Mean nearest-neighbour distance of MoP (WC type) as a function of biaxial strain in the (0001) plane

At which biaxial strain in the (0001) plane does the mean nearest-neighbour distance of MoP (WC type) reach 2.4606 Å, within 0.0010 Å? Calculations with revPBE in SIESTA are used to find out. For this, the options are -3, -2, -1 and 0 %, with nothing outside that list.

We start at 0 %, which gives 2.4710 Å. The value so far is too high. Since stretching a crystal usually moves its atoms apart, the next run uses −1 %, which gives 2.4632 Å. Still not far enough, although the direction was right. At −2 %, the result is 2.4562 Å. The target of 2.4606 Å lies between what −2 % and −1 % give, and those two are neighbours, so no setting remains to try. Neither result is within tolerance. The best available is −1 % with 2.4632 Å, and linear interpolation suggests about −1.4 %.